This section traces a search for the number of layers at which the minimum direct gap of In2SeS (R3m) equals 0.7 eV, within 0.1 eV, based on PBE+D3 calculations performed in GPAW. The structures used here had previously been relaxed with PBE+D3(BJ). Calculations are available only at the following settings: 1, 2, 3 and 4 layers.

The first run, at 3 layers, gives 0.9 eV. This is too high, and a single run does not show which way to go, so a second run is made at 2 layers. It gives 1.2 eV. The last step went the wrong way, so the next run is on the other side, at 4 layers. It gives 0.7 eV. This meets the target of 0.7 eV within the tolerance, which concludes the search after three runs.